For ScAlGaInO6 (Cm), the biaxial strain in the (001) plane is sought at which the band gap comes to 2.885 eV (within 0.020 eV). Calculations with PBE in Quantum ESPRESSO 7.5 were used for this. Apart from -1.5, -0.75, 0, +0.75 and +1.5 %, no settings are accessible to the runs.

The initial run was done at 0 % and yields 2.773 eV.

Too low a value is obtained. To find the direction, a further run was made at +1.5 %, with a result of 2.568 eV.

The linear estimate based on the last two points is about −0.82 %. Since −0.75 % is the nearest setting that can be used, it was run next and yields 2.847 eV.

Moving in the same direction, a run at −1.5 % was made, since the last step did not go far enough. It yields 2.891 eV.

With this, the tolerance is satisfied and the search was stopped.